We want to find, among 12 crystals of three elements, one with a volume per atom of 27.25 Å³, give or take 1.00 Å³. Candidates are calculated one after another with PBE in VASP.

We already have the mean atomic mass for all the candidates. It is given in the table below.

```
candidate                   mean atomic mass (u)
SrInCl3 (R-3c)                             61.76
HoAlTe3 (cubic perovskite)                114.94
LuY3Cl2 (P6/mmm)                           85.43
LuBeSi4 (P-3m1)                            49.39
Cd3SeS2 (I-4m2)                            80.05
Ge3AsN (Pm-3m)                             61.36
LuBeSi4 (P4/mmm)                           49.39
CeRh3B2 (P6/mmm)                           78.41
Ti2BN3 (P-3m1)                             24.76
RuBrCl4 (P-43m)                            53.80
MgBe2I6 (R-3)                              89.30
Ba2Ho3Te (Fmmm)                           149.51
```

Among crystals of three elements, a higher mean atomic mass has mostly gone with a larger volume per atom in earlier results. We use this to choose the next candidate. The search begins with LuBeSi4 (P-3m1), giving 15.84 Å³. Since the value is too low, a crystal with a higher mean atomic mass comes next. That is CeRh3B2, at 78.41 u, and it yields 13.45 Å³. The result for CeRh3B2 has moved away from the target, against the rule of thumb, so the mean atomic mass is clearly not all that counts. The search continues. Since the value is too low, a crystal with a higher mean atomic mass comes next. That is MgBe2I6, at 89.30 u, and it yields 39.64 Å³. The linear estimate from the last two results is a mean atomic mass of about 84.15 u. The closest remaining candidate is LuY3Cl2, at 85.43 u, which gives 26.72 Å³. That matches the target of 27.25 Å³, and the search stops after four runs.